Search among sheets that contain antimony for a given electron affinity

Goal: find which of 9 sheets that contain antimony has an electron affinity of 4.77 eV, within 0.05 eV. The electron affinity is calculated for one candidate at a time with HSE06@PBE in GPAW 26.7.0. Before these runs, all structures were relaxed using r2SCAN+D3(BJ).

Earlier calculations give the band gap of every candidate:

```
candidate            form  band gap (eV)
BiSb3Se6         2 layers          0.742
BiSb3Te2Se4  single layer          1.359
Bi2Sb2Te5Se      2 layers          0.767
BiSbTeSe2        3 layers          1.052
Sb2S2O           2 layers          2.379
AgSbP2Se6        2 layers          1.897
Ge3Sb2O9     single layer          5.596
Sb2S3            2 layers          1.956
YSbI6            2 layers          3.402
```

Among sheets that contain antimony, a larger band gap has mostly gone with a smaller electron affinity in earlier results, so that guides which candidate to try.

The first candidate is BiSbTeSe2. Its electron affinity comes out as 4.54 eV. Since the value is too low, BiSb3Se6 is tried next for its smaller band gap of 0.742 eV. It gives 4.80 eV. That matches the target of 4.77 eV within the tolerance. Search done after two runs.